Screening crystals of two elements for a target density

Among 13 crystals of two elements, we look for one whose density lies within 0.50 g/cm³ of 6.86 g/cm³. The calculations use VASP 6.6.1 at the optB88-vdW level, one candidate at a time.

The table below gives the known mean atomic mass of every candidate.

```
candidate     structure  mean atomic mass (u)
GeTe          NiAs type                100.11
YPb3         Cu3Au type                177.63
HfN         zinc blende                 96.25
Li2Se      antifluorite                 30.95
AlCu          CsCl type                 45.26
VPt                Pmma                123.01
AgB            P6_3/mmc                 59.34
SnTe          rock salt                123.16
Se2C               Cmce                 56.65
PdPt2            I4/mmm                165.53
V7Co             I4/mmm                 51.94
FeCo               Cmmm                 57.39
Li2O       antifluorite                  9.96
```

The search draws on a trend seen in earlier results for crystals of two elements, where a higher mean atomic mass mostly comes with a higher density.

The search starts with FeCo. Its density comes out at 8.44 g/cm³. Too high. The next choice is AlCu, whose mean atomic mass of 45.26 u is lower, and it yields 5.61 g/cm³. Linear estimate for the mean atomic mass at the target: about 50.62 u. Nearest remaining candidate: V7Co, at 51.94 u, giving 6.76 g/cm³. That matches the target within the tolerance, and the search stops.